## Tuning the mean nearest-neighbour distance of WMoO6 (P4/mmm) by pressure

At what pressure does WMoO6 (P4/mmm) have a mean nearest-neighbour distance of 1.894 Å, within 0.001 Å? PET-OMat-S runs in UPET are used to find out. At 0, 3, 6 and 9 GPa a run is possible, and at no other setting.

Starting at 3 GPa yields 1.902 Å. Because pressure usually brings the atoms closer together, a value that is too high calls for a move toward 6 GPa. There the result is 1.893 Å. This lies within the tolerance. Done in two runs. Exactly 1.894 Å lies at about 5.67 GPa, interpolating between runs.